Selection of a crystal with a target Fermi velocity from crystals that contain cadmium

Among 12 crystals that contain cadmium, a crystal is sought whose Fermi velocity equals 4.189 ×10⁵ m/s to within 0.400 ×10⁵ m/s. Candidates are calculated one after the other with PBE in Elk.

Prior to the search, the mean atomic mass of each candidate is known. These values are given below.

```
candidate   structure  mean atomic mass (u)
ZnCd2Ag       Heusler                  99.5
InCd3      Cu3Au type                 113.0
TaCd3      Cu3Au type                 129.5
CdHg             R-3m                 156.5
CdCuS2          P-4m2                  60.0
CdPt3      Cu3Au type                 174.4
MnCdO2           R-3m                  49.8
Cd2Bi          P6/mmm                 144.6
LiCd2Ru       Heusler                  83.2
Ti2CdPb          Pmmm                 103.8
Ca3Cd           Fm-3m                  58.2
CdHgS2         P4/mmm                  94.3
```

Within crystals that contain cadmium, earlier results show a higher Fermi velocity mostly accompanying a higher mean atomic mass, which guides the selection.

The first crystal calculated is Ca3Cd, with the result 2.902 ×10⁵ m/s. This is too low, so a crystal with a higher mean atomic mass is taken next: CdCuS2, whose mean atomic mass is 60.0 u. It gives 2.900 ×10⁵ m/s. For CdCuS2, the result deviates further from the target, which the rule of thumb does not predict. Factors other than the mean atomic mass evidently contribute, and the search continues. Since the value is too low, a candidate with a higher mean atomic mass follows, namely CdHgS2 with 94.3 u. The calculation gives 4.884 ×10⁵ m/s. A straight line through the last two results puts the target at a mean atomic mass of about 82.3 u. Of the remaining candidates, LiCd2Ru comes nearest (83.2 u), and it gives 4.345 ×10⁵ m/s. This crystal is therefore the one sought, and the search ends.